This section asks which biaxial strain in the (0001) plane gives YFeO3 (P6_3/mmc) a volume per atom of 13.669 Å³, within 0.020 Å³, and answers it with MACE-MPA-0 calculations in MACE. Calculations can be done at 0, +1.5, +3 and +4.5 % and at no other setting.

Starting at 0 %, the result is 13.222 Å³. It is known that stretching a crystal usually gives it more volume. With the current value too low, the search continues at +1.5 %, which yields 13.360 Å³. A straight line through the last two runs reaches the target at about +4.9 %. The nearest setting available is +4.5 %, which gives 13.668 Å³. This is within the tolerance, and the search ends.